## How the share of Sn replaced by Pb changes the volume per atom of CsSnI3 (cubic perovskite)

Here is our question. At which share of Sn replaced by Pb does the volume per atom of CsSnI3 (cubic perovskite) reach 48.21 Å³, within 0.10 Å³? We answer it with PET-MAD-S 1.6 calculations in UPET 0.3.1. Keep in mind that only a few settings are available. They are 0, 25, 50, 75 and 100 %.

Let us start with 25 %. The result is 48.95 Å³. We are too high. A single run cannot show the right direction. The second run, at 75 %, gives 50.44 Å³. The last two runs define a straight line. That line hits the target near 0 %. We run at 0 %, the nearest setting, and obtain 48.18 Å³. This result is within the tolerance. No more runs are needed.

For reference, the following table collects all the runs in the order we made them.

| share replaced (%) | volume per atom (Å³) |
|---|---|
| 25 | 48.95 |
| 75 | 50.44 |
| 0 | 48.18 |